The target here is a volume per atom of 22.39 Å³ for SnS2 (P6_3mc), accepted within 0.02 Å³. Runs at different values of the strain along [11-20] under uniaxial stress are calculated with MACE-MPA-0+D3(BJ) in MACE 0.3.16 until one meets it. Runs are available only at the following settings: -2, -1, 0, +1 and +2 %.

At 0 %, the first calculation gives 22.18 Å³. The current result is too low. Since stretching a crystal usually gives it more volume, the next setting is chosen on the side that corrects this, which is +1 %. It gives 22.28 Å³.

A linear estimate from the last two results places the target near +2.1 %. The next run is therefore at +2 %, the closest setting available, and it gives 22.38 Å³. The search is complete after three runs, because this value is within the tolerance.